The minimum direct gap of 11 crystals of space group Cm that contain oxygen is to be calculated with AM05 in SIESTA, one candidate at a time, until one meets 2.448 eV within 0.100 eV. The table below gives the mean nearest-neighbour distance of each candidate, taken from earlier calculations.

```
candidate	mean nearest-neighbour distance (Å)
Mg2TiSiO6	1.7838
HfNb2GeO8	1.9430
HfGeSn2O8	1.9995
Zn5CdO6	1.9834
MgCd4O5	2.1192
KLaC2O6	1.5518
Zr2HfGeO8	1.9921
MgZnO2	1.9800
BaSrTi2O6	2.0558
Mg2SiSnO6	1.8501
HfSi2GeO8	1.8146
```

For crystals of space group Cm that contain oxygen, earlier results indicate that the minimum direct gap is mostly smaller where the mean nearest-neighbour distance is larger, and the search made use of this.

We begin with Zr2HfGeO8, which gives 3.582 eV. With the result too high, the search moves to MgCd4O5, whose mean nearest-neighbour distance of 2.1192 Å is larger, and obtains 0.213 eV. A straight line through the last two results puts the target at a mean nearest-neighbour distance of about 2.0349 Å. Of the remaining candidates, BaSrTi2O6 comes closest (2.0558 Å), and it gives 2.381 eV. That places it within the tolerance, and the search concludes after three runs.